### Which of the crystals of space group Im-3 has the wanted net spin moment per atom outside the frozen 4f shells

The task is to find, among 10 crystals of space group Im-3, a crystal with a net spin moment per atom outside the frozen 4f shells of 0.719 μB. The tolerance is 0.020 μB. The calculations use PBE in VASP, one candidate at a time.

We already have the volume per atom of each candidate from earlier calculations. The values are as follows.

| candidate | volume per atom (Å³) |
|---|---|
| Tb12Mn6Pb | 24.7 |
| NdMn4Bi12 | 29.2 |
| Sm12Mn6Hg | 25.6 |
| DyFe4P12 | 13.8 |
| PrFe4As12 | 17.2 |
| PrFe4Sb12 | 22.8 |
| PrFe4P12 | 14.0 |
| TbFe4Sb12 | 22.7 |
| ErFe4As12 | 17.0 |
| Nd12Mn6Ga | 26.5 |

Earlier results for crystals of space group Im-3 help here. In them, volume per atom and net spin moment per atom outside the frozen 4f shells mostly increase together. The choice of candidate follows from this.

We start with ErFe4As12. The calculation gives 0.053 μB.

The result is too low. The search moves to a larger volume per atom. The next candidate is NdMn4Bi12, at 29.2 Å³. It yields 0.729 μB.

The value meets the target of 0.719 μB. The search ends with this crystal.